## Tuning the volume per atom of CoPt3Si3Ge (Pm) by pressure

Runs with PBE in VASP determine at which pressure the volume per atom of CoPt3Si3Ge (Pm) comes to 14.755 Å³, within 0.030 Å³. Runs are possible only at the following settings: 0, 2, 4 and 8 GPa.

First run at 8 GPa: 14.149 Å³.

So far the result is too low, and because pressure lowers the volume per atom, the search moves to 4 GPa: 14.427 Å³.

A straight line through the last two runs reaches the target at about -0.7 GPa. The nearest available setting, 0 GPa, gives 14.742 Å³.

This is within the tolerance. The search is complete after three runs.